Which of the crystals that contain zinc comes closest to the target elastic constant C33

We set out to find which of 9 crystals that contain zinc has an elastic constant C33 of 246 GPa, within 7 GPa, calculating the elastic constant C33 with SevenNet-l3i5 in SevenNet for one candidate at a time.

The table below lists the formation energy of the candidates, taken from calculations carried out earlier.

| candidate | formation energy (eV/atom) |
|---|---|
| ZnCr4SnC2 (P-6m2) | −0.10 |
| HfZn2GeO6 (R3) | −2.07 |
| MgZnCdTe3 (P3m1) | −0.60 |
| Ca2ZnCdS4 (P4/mmm) | −1.27 |
| Zn5TeS4 (I-4m2) | −0.72 |
| ZnPbTeSe (P3m1) | −0.41 |
| Zn2GePbO6 (R3) | −1.25 |
| Mg3Zn2Se2S3 (R3m) | −1.13 |
| Zn3CdSe3S (R3m) | −0.70 |

Within crystals that contain zinc, earlier results show the formation energy and the elastic constant C33 moving in opposite directions for the most part, with a higher formation energy mostly meaning a lower elastic constant C33, and this informed the order of the search.

A first calculation, for Zn5TeS4, yielded an elastic constant C33 of 88 GPa.

This is too low, so we turned next to a crystal with a lower formation energy, namely HfZn2GeO6, whose formation energy is −2.07 eV/atom. It gave 258 GPa.

Since the value lay above the target, the next candidate was Ca2ZnCdS4, which has a higher formation energy of −1.27 eV/atom, and its calculation returned 121 GPa.

Taken together, the results so far and the rule that guided the search place the wanted crystal at a formation energy between −2.07 eV/atom and −1.27 eV/atom, yet none of the untried candidates falls in that range, so the search ends here without a match. The closest result was that of HfZn2GeO6, at 258 GPa.